The task is to find the biaxial strain in the (0001) plane at which ZnBeTeSe (R3m) has a mean nearest-neighbour distance of 2.308 Å, within 0.001 Å, using PBEsol calculations in Quantum ESPRESSO 7.5. Runs are possible at -3, -2, -1 and 0 %, and at no other settings.

The search opens at -1 %, with a result of 2.316 Å. The result so far is too high, and physics points the way: stretching a crystal usually moves its atoms apart. Moving accordingly to -3 % gives 2.299 Å. Going by a straight line through the last two runs, the target should be near -1.9 %. The nearest setting, -2 %, produces 2.308 Å. That is within the tolerance, so the search ends after three runs.